PET-OMat-S calculations in UPET locate the share of Mg replaced by Li that gives MgAg (CsCl type) a lattice parameter a of 3.229 Å, within 0.008 Å. We can run calculations only at 0, 25, 50, 75 and 100 %.

We start at 25 % and obtain 3.304 Å. The value exceeds the target. A single run gives no direction, so we try 75 % next and get 3.231 Å. The result lies within the tolerance, which ends the search after two runs.